We determine the biaxial strain in the (111) plane at which the Fermi velocity of NbC (rock salt) reaches 8.355 ×10⁵ m/s to within 0.007 ×10⁵ m/s, using PBEsol calculations in VASP 6.6.1. No settings other than -4.5, -3, -1.5 and 0 % were included in the calculations.

A first run is performed at 0 % and gives 8.202 ×10⁵ m/s. The starting setting lay at the end of the available range and produced a value that was too low. Only settings on one side are thus admissible, and −3 %, tested next, gives 8.274 ×10⁵ m/s. Moving further in the same direction, to −4.5 %, is required, as the last step did not go far enough. The result is 8.350 ×10⁵ m/s. This value meets the target within the tolerance, and no further calculations are required.